# Finding the pressure that gives K2Li2AsBr (R3m) a chosen volume per atom

Calculations with PBEsol in VASP 6.6.1 are used to find the pressure at which K2Li2AsBr (R3m) has a volume per atom of 30.63 Å³, to within 0.20 Å³. The choice is limited to 0, 0.5, 1 and 2 GPa, because runs were possible only at these settings.

At 0 GPa, the first calculation gives 32.60 Å³. Up to this point the value was too high. It is known that pressure lowers the volume per atom, so the search moved to 1 GPa and obtained 30.60 Å³. The result lies close enough to 30.63 Å³ to count as a match, and the search stopped here. If the runs are interpolated, the setting for exactly 30.63 Å³ is about 0.985 GPa.